Using CP2K 2026.2 with PBEsol, we calculate the bulk modulus of 11 crystals that contain aluminium, one at a time, until one reaches 164 GPa within 6 GPa. For each candidate, the volume per atom is already known from earlier calculations:

```
candidate,volume per atom (Å³)
Ti6AlSnC2 (Fm-3m),14.65
AlSe (rock salt),20.11
AlN (zinc blende),10.61
AlIn2AsP2 (P3m1),24.96
AlSb (zinc blende),30.17
Al2GaInSe6 (P-3m1),23.97
Al2AsP (R3m),22.10
InAlN2 (P4/mmm),10.93
AlPd (CsCl type),14.25
AlNi3 (Cu3Au type),10.97
SrAlSiH (P3m1),18.62
```

Earlier results for crystals that contain aluminium show that those with a larger volume per atom mostly have a lower bulk modulus, which guides our choice among them.

Our first calculation, for AlSb, yields 50 GPa. The result is below the target. Next is SrAlSiH, with a smaller volume per atom of 18.62 Å³, giving 55 GPa. Since the value falls short, we try AlN, whose volume per atom is smaller at 10.61 Å³. It gives 192 GPa. The last two results point, on a straight line, to a volume per atom of about 12.25 Å³. The nearest remaining crystal is AlNi3, with 10.97 Å³, giving 202 GPa. For AlNi3, the value went the wrong way despite its volume per atom, which shows that other factors matter too. The search goes on. To bring the value down, the search moves to a larger volume per atom and takes Ti6AlSnC2 (14.65 Å³), which gives 162 GPa. This is the crystal we were after, which completes the search.